Locating the biaxial strain in the (001) plane at which Ge3Sn2Se5 (C2/m) reached the desired strain normal to the plane

The search concerned Ge3Sn2Se5 (C2/m): at which biaxial strain in the (001) plane would its strain normal to the plane be 1.368 %, within 0.100 %? It was carried out with PBEsol in VASP. No settings other than -2, -1, +1 and +2 % could be used for the runs.

The value obtained in the first run, at -1 %, was 0.661 %. The value obtained so far was too low. Since a crystal that is stretched in a plane usually gets thinner across it, the next run used -2 %, which gave 1.437 %. With this value inside the tolerance, the search was complete after two runs.